Tuning the density of Al2InAs2P (I-4m2) through the pressure

Calculations with PW91 in Quantum ESPRESSO are used to find the pressure at which the density of Al2InAs2P (I-4m2) comes to 4.09 g/cm³, within 0.01 g/cm³. The available runs cover 0, 0.5, 1 and 2 GPa and nothing in between.

The search opens at 0 GPa, where the result is 3.98 g/cm³. So far the result is too low, and pressure raises the density. That points the search toward 0.5 GPa, where the value becomes 4.01 g/cm³. The last two results, joined by a straight line, suggest about 1.83 GPa. At 2 GPa, the nearest setting on offer, the value is 4.09 g/cm³. The value meets the target of 4.09 g/cm³ within the tolerance. The search is complete after three runs.